Search over biaxial strain in the (110) plane for a target density in Ba2NbSnO6 (P4/mmm)

Using UPET with PET-OMat-S, we look for the biaxial strain in the (110) plane at which the density of Ba2NbSnO6 (P4/mmm) comes to 6.44 g/cm³, to within 0.01 g/cm³. At settings other than -0.8, 0, +0.8 and +1.6 %, no runs can be done.

At 0 %, the first run gives 6.51 g/cm³.

So far the result is too high. Because stretching a crystal usually lowers its density, the search turns to +0.8 %. The run there gives 6.44 g/cm³.

The target of 6.44 g/cm³ is met within the tolerance, and the search is complete after two runs.